The task is to find, among 16 nitrogen-doped crystals, one with a substitution energy of −0.81 eV ± 0.20 eV. Candidates are calculated one after another with SevenNet-l3i5 in SevenNet. The following values of change in volume per atom come from earlier calculations on the candidates.

```json
[
  {"candidate": "LaRh3B", "crystal structure": "Pm-3m", "defect": "N-doped, cell of 40 atoms", "change in volume (%)": -0.246},
  {"candidate": "Nb2PC", "crystal structure": "P6_3/mmc", "defect": "N-doped, cell of 32 atoms", "change in volume (%)": -0.362},
  {"candidate": "Zr2HfTiO8", "crystal structure": "P2", "defect": "N-doped, cell of 48 atoms", "change in volume (%)": 0.482},
  {"candidate": "ScAlO3", "crystal structure": "R32", "defect": "N-doped, cell of 40 atoms", "change in volume (%)": 0.472},
  {"candidate": "LiGaO2", "crystal structure": "R-3m", "defect": "N-doped, cell of 28 atoms", "change in volume (%)": 0.677},
  {"candidate": "AlInO3", "crystal structure": "P6_3/mmc", "defect": "N-doped, cell of 30 atoms", "change in volume (%)": 0.840},
  {"candidate": "IrO2", "crystal structure": "Pa-3", "defect": "N-doped, cell of 24 atoms", "change in volume (%)": 0.186},
  {"candidate": "SrRuO3", "crystal structure": "Imma", "defect": "N-doped, cell of 30 atoms", "change in volume (%)": 0.472},
  {"candidate": "ZrTiPb2O6", "crystal structure": "Pmm2", "defect": "N-doped, cell of 30 atoms", "change in volume (%)": 0.663},
  {"candidate": "ThB2C", "crystal structure": "R-3m", "defect": "N-doped, cell of 24 atoms", "change in volume (%)": -0.870},
  {"candidate": "Ga3InO6", "crystal structure": "Cm", "defect": "N-doped, cell of 30 atoms", "change in volume (%)": 0.768},
  {"candidate": "IrRuO4", "crystal structure": "Cmmm", "defect": "N-doped, −1.5% biaxial strain in the (100) plane, cell of 24 atoms", "change in volume (%)": -0.181},
  {"candidate": "ScZnGaO4", "crystal structure": "R3m", "defect": "N-doped, cell of 28 atoms", "change in volume (%)": 0.524},
  {"candidate": "La2Zr2O7", "crystal structure": "Fd-3m", "defect": "N-doped, cell of 44 atoms", "change in volume (%)": 0.386},
  {"candidate": "HfO2", "crystal structure": "Pbca", "defect": "N-doped, cell of 48 atoms", "change in volume (%)": 0.287},
  {"candidate": "TiTa2C3", "crystal structure": "C2/m", "defect": "N-doped, −0.75% biaxial strain in the (11-20) plane, cell of 24 atoms", "change in volume (%)": -0.191}
]
```

Among nitrogen-doped crystals, a larger change in volume per atom has mostly gone together with a higher substitution energy in earlier results. The search uses this as a guide. Candidate 1 is N-doped Ga3InO6, giving 4.57 eV. The value is too high. We move to a smaller change in volume per atom and take N-doped Nb2PC (−0.362 %), which gives −0.75 eV. This crystal is the one that was looked for, so the search ends here.